# Searching over pressure for a target volume per atom in Si3GeSn2 (I-4m2)

Here we search for one setting. What pressure brings the volume per atom of Si3GeSn2 (I-4m2) to 25.10 Å³? We accept any result within 0.06 Å³. The runs use GPAW with PBE. Our choice is limited to 0, 1, 2 and 3 GPa. Any other setting is outside what we can compute.

We start at 1 GPa. The result is 25.48 Å³. We are too high at the moment. Recall that pressure lowers the volume per atom. This points us to 3 GPa, which gives 24.76 Å³. From a straight line through the last two results, we expect the target near 2.1 GPa. The nearest setting on offer is 2 GPa. There we get 25.10 Å³. This is close enough to the target of 25.10 Å³. We stop here.

Here is the full list of runs. The order is the order of calculation.

\begin{tabular}{lr}
\hline
pressure (GPa) & volume per atom (Å³) \\
\hline
1 & 25.48 \\
3 & 24.76 \\
2 & 25.10 \\
\hline
\end{tabular}